Find the pressure for which the density of AlBiO3 (R3c) equals 8.495 g/cm³, within 0.030 g/cm³. The calculations use PBE and run in CP2K. The runs can be done at 0, 2.5, 5 and 10 GPa. No other settings are possible.

Start with 0 GPa. The calculation returns 8.204 g/cm³. We have a value that is too low. It is known that pressure raises the density. This points to 5 GPa as the next setting. That run gives 8.509 g/cm³. That is within the tolerance, and no further run is needed.